How the biaxial strain in the (001) plane controls the density of VCoSi (half-Heusler)

We want to know the biaxial strain in the (001) plane for which the density of VCoSi (half-Heusler) comes to 5.83 g/cm³ within 0.01 g/cm³. Calculations with PBE, carried out in Quantum ESPRESSO 7.5, will tell us. The set of possible settings is fixed: runs can be made at -3, -2, -1 and 0 %, but not at any other value.

At 0 %, where we start, the calculation gives 5.76 g/cm³.

Our current result is too low, and we know that stretching a crystal usually lowers its density. This tells us which side of the range to search, and the next run, with -1 %, gives 5.83 g/cm³.

Since the value now falls within the tolerance, no further runs are needed, and the search finishes after two runs.